**Tuning the change in volume per atom of BeTe (zinc blende) by pressure**

Target: a change in volume per atom of -1.1 % for BeTe (zinc blende), to within 0.1 %. Variable: pressure. Calculations: GFN1-xTB, tblite. Calculations are available only at 0.5, 1, 1.5 and 2 GPa.

The first run, at 2 GPa, gives -2.1 %. The value from the first run, taken at the outermost setting, was too low. This left one side of the range open, and 1 GPa was tried next, with the result -1.1 %. This meets the target within the tolerance. No further runs were made.